## Finding the strain along [100] under uniaxial stress that gives Si2N2O (Cmc2_1) a chosen uniaxial stress

We want to find the strain along [100] under uniaxial stress at which Si2N2O (Cmc2_1) has a uniaxial stress of −5.8 GPa, within 0.6 GPa. To find it, we use calculations with PBE, carried out in VASP. Calculations are available only at the following settings: -2, -1, +1 and +2 %.

The first run, at +2 %, gives 5.6 GPa. The value so far is too high. Since more stretching needs more tensile stress, the next setting should lie on the side this indicates, so we try −1 %. It gives −2.7 GPa. A straight line through the last two runs reaches the target at about −2.1 %. The nearest available setting is −2 %, which gives −5.4 GPa. This lies close enough to the target, and we stop here.